At what pressure does the lattice parameter a of NbO (Pm-3m) come to 4.1396 Å, within 0.0010 Å? To find out, calculations were run with LDA in GPAW. Calculations are available only at the settings 0, 1.5, 3 and 6 GPa.

A first calculation at 6 GPa gives a value of 4.1188 Å. It is established that pressure usually shortens the lattice parameters. Since the value so far is too low, the search moved to 1.5 GPa, where the calculation gave 4.1397 Å. Since this value is within the tolerance of the target value, no further runs are needed.